Finding the share of La replaced by Y at which LaS (rock salt) reaches a wanted mean nearest-neighbour distance

Question: for which share of La replaced by Y is the mean nearest-neighbour distance of LaS (rock salt) equal to 2.82 Å, within 0.01 Å? I settle it with calculations at the PBEsol level in VASP 6.6.1. Only the following settings can be computed: 0, 25, 50, 75 and 100 %.

A first run at 0 % yields 2.90 Å.

Starting from the extreme setting gave a value that is too high, so I move inward to 50 %. The result is 2.82 Å.

This is within the tolerance, so the search ends here after two runs.